### Candidates from films with (11-20) faces with a required ionisation energy

Which of 9 films with (11-20) faces has an ionisation energy of 5.97 eV, within 0.04 eV? To find out, we calculate the ionisation energy of one candidate after another with rev-vdW-DF2 in CP2K. Before these calculations, all structures were relaxed with PBEsol. For each candidate, the band gap is already known from previous calculations. The values are:

```
candidate         crystal structure   film  band gap (eV)
Al2GaAs2P(11-20)               P3m1  5.9 Å          0.348
Ga3AlN4(11-20)                 P3m1  7.9 Å          1.863
ZnSnSbAs(11-20)                 R3m  4.3 Å          0.652
NaTaO3(11-20)                   R3c  5.5 Å          3.904
CaScTlN2(11-20)                 R3m  3.4 Å          0.861
In5As2P3(11-20)                 R3m  8.4 Å          1.059
MgSnN2(11-20)                  P3m1  3.4 Å          1.288
CdHgTeSe(11-20)                 R3m  8.9 Å          0.782
Al2AsP(11-20)                   R3m  9.9 Å          0.893
```

The choice of candidates is guided by earlier results for films with (11-20) faces, in which a larger band gap mostly came with a higher ionisation energy.

The search begins with ZnSnSbAs(11-20). Its calculated ionisation energy is 4.95 eV. The result lies below the target. We therefore move to a larger band gap and calculate Ga3AlN4(11-20) (1.863 eV), which yields 5.98 eV. This crystal therefore meets the requirement, which completes the search.